Memo: strain along [010] under uniaxial stress needed to reach a target transverse strain for Si7C (Amm2)

This memo reports a search for the strain along [010] under uniaxial stress at which Si7C (Amm2) has a transverse strain of 0.180 %, to within 0.030 %. All runs use PBEsol in GPAW. Runs are available only at -1, -0.5, +0.5 and +1 %.

Starting at +0.5 % yields −0.137 %. Current result: too low. It is known that a crystal that is stretched in one direction usually shrinks across it. That points to −0.5 %, which gives 0.129 %. Not far enough yet. At −1 %, one step further, the result is 0.267 %. Since the results for −1 % and −0.5 % enclose the target of 0.180 % and both lie outside the tolerance, no available setting works. Of the two, −0.5 % is closer, giving 0.129 %. A straight line between them meets the target near −0.68 %.